For GeSiC2 (P3m1), the share of Ge replaced by Pb is sought at which the mean nearest-neighbour distance amounts to 1.9358 Å, with a tolerance of 0.0030 Å. Calculations with PBEsol in VASP 6.6.1 serve to find it. The settings open to calculation are restricted to 0, 33.3, 66.7 and 100 %.

The starting point is 0 %, for which 1.9098 Å is found. The first run was made at the outermost setting available, and the value it gave lies below the target. Only settings on one side therefore remain, and the next run is made at 33.3 %, which gives 1.9340 Å. With this result the target of 1.9358 Å is reached within the tolerance, and the search is ended.